This search finds the share of Se replaced by S that brings the volume per atom of InSe (C2/m) to 26.2 Å³, with a tolerance of 0.2 Å³. All runs were done with r2SCAN+D3(BJ) in VASP 6.6.1. Only the settings 0, 25, 50, 75 and 100 % can be used here, so any value in between has to be judged from these runs.

At 50 %, the result is 25.4 Å³. Too low. One run is not enough to know which way to go, so the next run is at 0 %. It gives 26.8 Å³. Fitting a straight line to the last two runs gives about 21 %. The nearest available setting, 25 %, yields 26.1 Å³. That meets the target within the tolerance, which ends the search after three runs.